## The strain along [0001] under uniaxial stress that gives LaAgO2 (R-3m) a chosen transverse strain

The task is to find a strain along [0001] under uniaxial stress for LaAgO2 (R-3m). At that strain along [0001] under uniaxial stress, the transverse strain should be 0.49 %, within 0.07 %. Calculations with PBEsol in VASP answer this. The settings at which a calculation may be performed are restricted to -2, -1, +1 and +2 %.

A first calculation at +2 % gives −0.64 %. So far the result was too low. It is known that a crystal that is stretched in one direction usually shrinks across it. That pointed to −1 % as the next setting. The run gave 0.34 %. Progress, but not enough. The next run goes further, to −2 %. The result is 0.68 %. No setting meets the target of 0.49 %. The target lies between the results for −2 % and −1 %. These two settings are neighbours. Neither result is within the tolerance. The closest is −1 %, at 0.34 %. A straight line between the two results reaches 0.49 % at about −1.4 %.